At which strain along [11-20] under uniaxial stress does the band gap of WMoSe3S (P3m1) reach 0.612 eV, within 0.004 eV? I answer this with LDA calculations in SIESTA. For the structures, I used the result of a relaxation with PBE+D3(BJ) done before these runs. The workflow only runs at a fixed set of settings, so I can choose among -1, 0, +1 and +2 % and no other values.

My first run is at 0 % and gives 0.691 eV.

Too high so far. I need a second point to see the direction, and the run at -1 % gives 0.696 eV.

The direction was wrong, so the next run is at +2 %, on the other side. It yields 0.612 eV.

This result is close enough to the target of 0.612 eV, and I end the search after three runs.